Among 8 films with (100) faces, one with an ionisation energy of 6.2 eV to within 0.1 eV is sought. Each candidate in turn is calculated with r2SCAN in VASP 6.6.1. From earlier calculations, the mean nearest-neighbour distances of the candidates are as follows.

```
candidate        crystal structure    film  mean nearest-neighbour distance (Å)
BaTeS2(100)                P-42_1m   3.6 Å                                 2.62
GaIn2Sb3(100)                 Imm2   4.5 Å                                 2.68
CdBiS2Br(100)                 C2/m  13.3 Å                                 2.60
Cd2TeSe(100)                P4/nmm   8.3 Å                                 2.64
AlIn2SbAs2(100)               Imm2   8.5 Å                                 2.58
SiGeO4(100)                   Cmmm  15.2 Å                                 1.78
Ga3In2Sb5(100)                Imm2   8.9 Å                                 2.69
Cd2SeS(100)                 Pmn2_1   8.6 Å                                 2.53
```

Among films with (100) faces, a larger mean nearest-neighbour distance has mostly gone together with a lower ionisation energy in earlier results, and the choice of candidates follows this trend.

First, GaIn2Sb3(100) is calculated. Its ionisation energy comes out as 5.0 eV.

To raise the value, a crystal with a smaller mean nearest-neighbour distance is needed. AlIn2SbAs2(100), with 2.58 Å, gives 5.1 eV.

Since the value is too low, Cd2SeS(100) is chosen next for its smaller mean nearest-neighbour distance of 2.53 Å. It yields 6.1 eV.

It is thus the crystal that was looked for.